### CeO2 (fluorite) and biaxial strain in the (001) plane: a step-by-step search for a wanted minimum direct gap

This search asks which biaxial strain in the (001) plane gives CeO2 (fluorite) a minimum direct gap of 2.006 eV, with a tolerance of 0.007 eV. The answer comes from a series of calculations with PBEsol in VASP. Only -1.5, -0.75, 0, +0.75 and +1.5 % are available as settings for the runs, and any answer must be chosen from among them.

The first run is made at -0.75 % and gives a value of 2.076 eV. That lies above the target, and one run alone cannot tell us the direction. A second run at +0.75 % gives 2.006 eV. The result lies within the tolerance, which means the search is finished. Reaching 2.006 eV took two runs.